Finding the biaxial strain in its plane that gives Mo2SeS3 (single layer) a chosen band gap

Our target is a band gap of 1.634 eV for Mo2SeS3 (single layer), with a tolerance of 0.020 eV. The setting we vary is the biaxial strain in its plane, and each run uses PBE in PySCF. All structures were first relaxed with PBEsol and then used as they were. In this workflow the setting can take the values 0, +0.5, +1 and +2 % and nothing in between.

The first run, at 0 %, gives 1.755 eV. With the first result too high and the first setting already at the edge of the range, there is only one direction left to search. Running +0.5 % next gives 1.646 eV. The result is within the tolerance, which ends the search.